Setting the minimum optical phonon frequency of AlNi3 (Fm-3m) by adjusting the pressure

I ask at which pressure the minimum optical phonon frequency of AlNi3 (Fm-3m) reaches 207 cm⁻¹, within 2 cm⁻¹, and answer this with MACE-MPA-0 calculations in MACE 0.3.16. For this question I was limited to 0, 3, 6 and 12 GPa.

I start at 6 GPa and obtain 192 cm⁻¹. This is too low, and a single run does not show which direction to take, so I run a second calculation at 3 GPa. It gives 183 cm⁻¹. Drawing a straight line through the two most recent results, I place the target at about 11.0 GPa. The calculation at 12 GPa, the closest setting available, yields 208 cm⁻¹. The result agrees with 207 cm⁻¹ within the tolerance, which concluded the search. In total I made three runs.

All calculations described above appear in the following table, in the order they were made.

```
pressure (GPa),min. optical phonon at Γ (cm⁻¹)
6,192
3,183
12,208
```